Search over pressure for a target volume per atom in Sc2Ga2InN5 (R3m)

Calculations with MACE-MPA-0 in MACE are used to find the pressure at which the volume per atom of Sc2Ga2InN5 (R3m) equals 10.983 Å³ to within 0.020 Å³. Calculations are restricted to the settings 0, 1.5, 3 and 6 GPa.

The first run, at 0 GPa, gives 11.081 Å³. The result so far is too high, and pressure lowers the volume per atom. On that basis the search continues with 1.5 GPa, which returns 10.994 Å³. That meets the target of 10.983 Å³ within the set tolerance, so no further runs are needed.